**A target band gap among crystals of three elements**

Problem: which of 14 crystals of three elements has a band gap of 5.1 eV, within 0.2 eV? The band gap is calculated with evGW0@r2SCAN in VASP 6.6.1, one candidate at a time. Before these calculations, the structures were relaxed with PBEsol.

The mean atomic mass is already known for each candidate and is listed below.

```
candidate     structure  mean atomic mass (u)
NbAlO4         P2_12_12                  30.6
Si5GeN8             I-4                  23.2
HgSnS2             P3m1                  95.9
HfSi5N8             I-4                  30.8
Ca2MgS3            Immm                  33.4
LaSO               Cmce                  62.3
AlBN2              P3m1                  16.5
YIn3C3         P6_3/mmc                  67.1
GaTlSe2          I4/mcm                 108.0
GaBN2              P3m1                  27.1
KHS              Pmc2_1                  24.1
LiGaO2             R-3m                  27.2
Zn3SeS2          P6_3mc                  56.5
LiMgBi     half-Heusler                  80.1
```

In earlier results for crystals of three elements, the mean atomic mass and the band gap mostly move in opposite directions: a higher mean atomic mass, a smaller band gap. This trend guides the search among the candidates.

For YIn3C3, the first candidate, the calculated band gap is 1.0 eV. The value is below the target. The next candidate, AlBN2, has a lower mean atomic mass of 16.5 u and yields 6.0 eV. The value is above the target. The next candidate, NbAlO4, has a higher mean atomic mass of 30.6 u and yields 4.1 eV. The linear estimate from the last two results is a mean atomic mass of about 23.2 u. The closest remaining candidate is Si5GeN8, at 23.2 u, which gives 5.8 eV. A straight line through the last two results puts the target at a mean atomic mass of about 26.2 u. Of the remaining candidates, GaBN2 comes nearest (27.1 u). It gives 5.2 eV. The result is within the tolerance, so this is the crystal that was looked for.